Tuning the ionisation energy of Mg3ZnO4 (I4/mmm) by thickness of a film with (100) faces

Calculations (PBE, Quantum ESPRESSO 7.5) are used to find at which thickness of a film with (100) faces the ionisation energy of Mg3ZnO4 (I4/mmm) equals 4.780 eV, to within 0.008 eV. Runs are possible only at the following settings: 4.3, 6.4, 8.5 and 10.7 Å.

The first run is made at 8.5 Å. Result: 4.848 eV. This is too high. The direction is not known from one run, so a second run is made at 10.7 Å. It gives 4.775 eV. This falls within the tolerance, so no further settings were tried.